Our goal is to find, among 8 crystals that contain yttrium, a crystal with an elastic constant C44 of 56.2 GPa, to within 4.0 GPa. The elastic constant C44 is calculated with optB88-vdW in VASP, one candidate at a time. From earlier calculations, we already know the mean nearest-neighbour distance of each candidate:

```
candidate	mean nearest-neighbour distance (Å)
YAlO3 (cubic perovskite)	2.0026
YSn3 (Cu3Au type)	3.3398
YBi (rock salt)	3.1578
YGa3 (Cu3Au type)	3.0243
YPb3 (Cu3Au type)	3.4499
YIn3 (Cu3Au type)	3.2823
YAl3 (Cu3Au type)	3.0171
YN (rock salt)	2.4475
```

To choose the next candidate, we lean on earlier results for crystals that contain yttrium, which show that those with a larger mean nearest-neighbour distance mostly have a lower elastic constant C44. We start with YPb3, and its elastic constant C44 comes out as 18.9 GPa. With the value below the target, YBi is tried next for its smaller mean nearest-neighbour distance of 3.1578 Å. The result is 21.4 GPa. As the result falls short of the target, YAl3, with a smaller mean nearest-neighbour distance of 3.0171 Å, is calculated next and gives 54.9 GPa. So this crystal is the one we wanted, and we are done.